Task: search 12 crystals of four elements for an effective hole mass of 1.755 mₑ within 0.030 mₑ, running PW91 in ABINIT 10.8.3 for one candidate at a time. The structures had been relaxed beforehand with a different method, PBEsol.

Start from minimum direct gap, known for each candidate from earlier calculations.

```
candidate,minimum direct gap (eV)
ScAlInN3 (P3m1),2.300
CsRbGe2Cl6 (P4/mmm),0.630
MgZn2CdTe4 (Cm),1.219
CsTlGe2Cl6 (P4/mmm),0.614
Mg2ZnCdS4 (P3m1),1.968
KNa2BiF6 (Fm-3m),3.794
ScAl2GaN4 (P4mm),0.790
Mg2ZnCdSe4 (P3m1),1.280
ScGaInN3 (P3m1),1.824
AlIn3As2P2 (Cm),0.613
Mg2ZnCdTe4 (P3m1),1.184
MgZn2CdSe4 (Cm),1.268
```

Earlier results for crystals of four elements show that a larger minimum direct gap mostly goes with a larger effective hole mass. This guides the choice.

The first candidate is Mg2ZnCdS4, with an effective hole mass of 0.593 mₑ. Since the value is too low, KNa2BiF6 follows, its minimum direct gap being larger at 3.794 eV. It yields 1.755 mₑ. This is the one looked for. It agrees with 1.755 mₑ within the tolerance.